Target for Mn3CuN (Pm-3m): a lattice parameter a of 5.30 Å, within 0.01 Å. I vary the share of N replaced by C and calculate each setting with PBEsol in Quantum ESPRESSO 7.5. I can only run the calculations at 0, 33.3, 66.7 and 100 %.

Run 1, at 0 %, gives 5.26 Å. My first run was at one end of the range of settings, and its value came out too low. That leaves only settings on one side, so I ran 66.7 % next. It gives 5.32 Å. Taking the last two points as a straight line puts the target at roughly 44 %, so I go to 33.3 %, the nearest setting. It gives 5.30 Å. Close enough to 5.30 Å. I stop the search after three runs.